For NbN (WC type), the pressure that gives a product of resistivity and mean free path of 51.9 ×10⁻¹⁶ Ω m², within 0.3 ×10⁻¹⁶ Ω m², is sought with AM05 calculations in VASP 6.6.1. Only the settings 0, 3, 6, 9 and 12 GPa are available for runs.

Starting at 9 GPa gives 53.1 ×10⁻¹⁶ Ω m². One run cannot tell which way lowers the value. A run at 3 GPa gives 56.2 ×10⁻¹⁶ Ω m². A linear estimate from the last two runs puts the target near 11.3 GPa. The closest setting, 12 GPa, yields 51.8 ×10⁻¹⁶ Ω m². The result lies within tolerance, and the search is complete after three runs.

Every run described, listed in order:

```
pressure (GPa)  resistivity × mean free path (×10⁻¹⁶ Ω m²)
9                                                     53.1
3                                                     56.2
12                                                    51.8
```